The aim is to find which of 14 crystals of space group Pmma has a formation energy of -3.239 eV/atom, within 0.100 eV/atom, calculating one candidate at a time with PBE in CP2K.

The mean atomic mass is already known for each candidate and is listed below.

| candidate | mean atomic mass (u) |
|---|---|
| CuPdSn2 | 101.85 |
| IrMo | 144.09 |
| Sr2ZrHfO6 | 54.09 |
| Y2MgAlIr2 | 102.26 |
| ZrTiCu2 | 66.55 |
| CaPbO2 | 69.82 |
| CuAuSn2 | 124.48 |
| LaTiNO2 | 46.56 |
| Ni3PdSiGe | 63.87 |
| Ti2TaVMo2 | 86.59 |
| LuScAl2O6 | 36.99 |
| HfNiSi2 | 73.34 |
| TiWO5 | 44.53 |
| HfPtSi2 | 107.44 |

In earlier results for crystals of space group Pmma, mean atomic mass and formation energy mostly rise together: a higher mean atomic mass goes with a higher formation energy. This guides the choice.

1. For the first candidate, ZrTiCu2, the formation energy comes out at -0.077 eV/atom.
2. Since the result is too high, LuScAl2O6 is chosen next for its lower mean atomic mass of 36.99 u, and it gives -3.193 eV/atom.

At -3.193 eV/atom, LuScAl2O6 lies within the tolerance, so the search ends after two runs.